At which biaxial strain in the (001) plane does the in-plane stress of CoNiB2 (Amm2) reach −7.83 GPa, within 1.00 GPa? Answered by PBEsol calculations in VASP 6.6.1. The settings are limited to -3, -1.5, +1.5 and +3 %.

Beginning at −3 %: −15.60 GPa. Because more stretching needs more tensile stress and the current value is too low, −1.5 % is tried next. It gives −7.53 GPa. This is within tolerance, and the search ends after two runs. For exactly −7.83 GPa, interpolation between runs gives about −1.56 %.